Aim of this experiment: find the biaxial strain in the (001) plane that brings the in-plane stress of SrHfTa2O8 (Cm) to 1.39 GPa (tolerance 0.30 GPa). Method: PBEsol, as implemented in VASP 6.6.1. No settings other than -1.5, -0.75, +0.75 and +1.5 % can be used for a run.

We begin with +1.5 %, which yields 2.88 GPa.

Known from physics: more stretching needs more tensile stress. With the current value too high, the search moves to +0.75 % and obtains 1.44 GPa. This lies within the tolerance around the target of 1.39 GPa, so the search ends after two runs.